I looked for the biaxial strain in the (001) plane that brings the mean nearest-neighbour distance of Li2CO3 (C2/c) to 1.5033 Å, within 0.0010 Å, using PBEsol in VASP. For reference, the setup only allows runs at 0, +0.8, +1.6 and +2.4 %.

Starting at 0 %, the result is 1.4917 Å.

As the value is too low and stretching a crystal usually moves its atoms apart, the search shifts to +1.6 %. That run gave 1.5002 Å.

The linear estimate from the last two runs is about +2.18 %. I used the nearest available setting, +2.4 %, and got 1.5053 Å.

No setting hits the target here. +1.6 % and +2.4 % are neighbours, and 1.5033 Å lies between their results, but neither lands within the tolerance. The closest is +2.4 %, with 1.5053 Å. A straight line between the two results reaches 1.5033 Å at about +2.09 %.